Finding the pressure at which ZrTiSi2 (Pmm2) reaches a chosen lattice parameter a

Here I looked for the pressure that gives ZrTiSi2 (Pmm2) a lattice parameter a of 3.66 Å, allowing a deviation of 0.01 Å. All runs used PET-MAD-S 1.6 in UPET 0.3.1. Keep in mind that we can only run the calculations at 0, 3, 6 and 9 GPa, so the answer has to be one of those settings.

Starting at 0 GPa, the value is 3.70 Å. The current result is too high, and pressure usually shortens the lattice parameters. Putting those two together, the next setting to try was 3 GPa. It gave 3.68 Å.

The last two points, joined by a straight line, hit the target at about 6.0 GPa. The nearest setting to that is 6 GPa, which comes out at 3.66 Å. This is close enough to the target of 3.66 Å, and the search ends after three runs.